**A search over the biaxial strain in the (11-20) plane for a chosen strain normal to the plane of GaAs (wurtzite)**

For GaAs (wurtzite), the goal is a strain normal to the plane of −1.6 % within 0.2 %, and PBEsol calculations in GPAW 26.7.0 are used to find the biaxial strain in the (11-20) plane that achieves it. Only the settings -3, -1.5, +1.5 and +3 % were available for the calculations, and any answer must be drawn from them.

We begin at +1.5 %, which yields −0.8 %. The value so far was too high. Because a crystal that is stretched in a plane usually gets thinner across it, the next run used +3 %, which gave −1.5 %. The result falls within the tolerance, which ends the search after two runs.